**Searching over biaxial strain in the (110) plane for a target volume per atom in BaZrO3 (cubic perovskite)**

Our question: at what biaxial strain in the (110) plane does the volume per atom of BaZrO3 (cubic perovskite) reach 14.91 Å³, within 0.04 Å³? We answer it with PBE calculations in Quantum ESPRESSO. We can only run the calculation at a fixed set of settings. These are -1.2, 0, +1.2 and +2.4 %.

We start at 0 %. The result is 15.15 Å³.

So far the value is too high. Since stretching a crystal usually gives it more volume, the search moves to -1.2 %. That run gives 14.91 Å³.

The result lies within the tolerance. The search is over after two runs.